At which biaxial strain in the (0001) plane does CaH2O2 (P-3m1) have a minimum optical phonon frequency of 256.83 cm⁻¹, within 0.60 cm⁻¹? To find out, we run PBE+D3(BJ) calculations in VASP at several settings. Calculations are available only at -1.5, -0.75, 0, +0.75 and +1.5 %, so the answer has to be chosen from among these settings.

We begin at 0 % and obtain 249.83 cm⁻¹. The result falls short of the target, and one run cannot tell us which way to go. A second run at +1.5 % gives 243.67 cm⁻¹. The linear estimate from the last two runs is about −1.70 %, so the next run is at the nearest available setting, −1.5 %. It gives 256.60 cm⁻¹. This is within the tolerance, so the search ends here after three runs.